Target: a mean nearest-neighbour distance of 2.4271 Å for Ga4Ni3 (C2/m), within 0.0009 Å. Setting varied: shear strain between [010] and [100]. Method: PET-OMat-S in UPET 0.3.1. Values are available at 0, +1.5, +3 and +4.5 %. Other settings have no entries.

At 0 %, the first run gives 2.4320 Å.

The first result, from an end setting, was too high. Settings on one side are all that is left. We try +3 % next. The result is 2.4243 Å.

A straight line through the last two runs reaches the target at about +1.9 %. The nearest available setting is +1.5 %. It gives 2.4288 Å.

The search ends without a match. The target, 2.4271 Å, falls between the results for +1.5 % and +3 %. These are neighbouring settings, but neither is close enough. +1.5 % comes closest, at 2.4288 Å. Linear interpolation puts the target near +2.1 %.